Among 9 crystals that contain zirconium, we seek one whose Fermi velocity is 2.52 ×10⁵ m/s within 0.20 ×10⁵ m/s, calculating candidates one by one with LDA+SOC in FLEUR. The calculations rest on structures relaxed earlier with PBEsol. The search can draw on the mean atomic mass, which is known for every candidate:

| candidate | structure | mean atomic mass (u) |
|---|---|---|
| ZrRu | CsCl type | 96 |
| ZrTaN2 | P-3m1 | 75 |
| ZrCu | CsCl type | 77 |
| ZrAu2 | I4/mmm | 162 |
| ZrN | rock salt | 53 |
| ZrN | NiAs type | 53 |
| ZrNbCN | P4/mmm | 53 |
| ZrCd2 | I4/mmm | 105 |
| ZrAg2 | I4/mmm | 102 |

The choice is guided by earlier results for crystals that contain zirconium: in these, a higher mean atomic mass mostly comes with a lower Fermi velocity. The search opens with ZrTaN2, at 4.84 ×10⁵ m/s. This is too high, so a crystal with a higher mean atomic mass is next: ZrCd2, with 105 u. It gives 5.64 ×10⁵ m/s. ZrCd2 does not follow the rule of thumb, since its result lies further from the target. Factors besides the mean atomic mass play a part, and the search continues. The next candidate, ZrAu2, has a higher mean atomic mass of 162 u, chosen because the last result was too high. Its result is 2.43 ×10⁵ m/s. With this result the crystal sought is found, and no further candidates are examined.